# The share of O replaced by N at which LaScSi2O7 (C2) reaches a target gap between filled and empty levels

At which share of O replaced by N does the gap between filled and empty levels of LaScSi2O7 (C2) reach 0.908 eV, within 0.080 eV? This is answered by calculations with PBEsol in SIESTA. Before these calculations, the crystal structures had been relaxed with r2SCAN. We can perform runs at 0, 4.76, 7.14 and 14.29 %, but at no other settings.

We begin at 7.14 %, which yields 0.686 eV. The value is too low so far. To learn how it responds, the next run is at 4.76 %, giving 0.892 eV. This value satisfies the tolerance, so the protocol stops at this point.